Target: an in-plane stress of 0.490 GPa ± 0.100 GPa for NaBH8O7 (P-1). Setting varied: biaxial strain in the (001) plane. Method: PBE+D3(BJ) in VASP 6.6.1. Runs are available only at -2, -1, +1 and +2 %.

A first calculation at −2 % yields −1.135 GPa. The current value is too low, and more stretching needs more tensile stress. This points to −1 % as the next setting. It gives −0.550 GPa.

From the last two runs, a straight line places the target at roughly +0.8 %, so the nearest available setting, +1 %, is run next and gives 0.495 GPa. This meets the target of 0.490 GPa within the allowed deviation. No further runs are needed.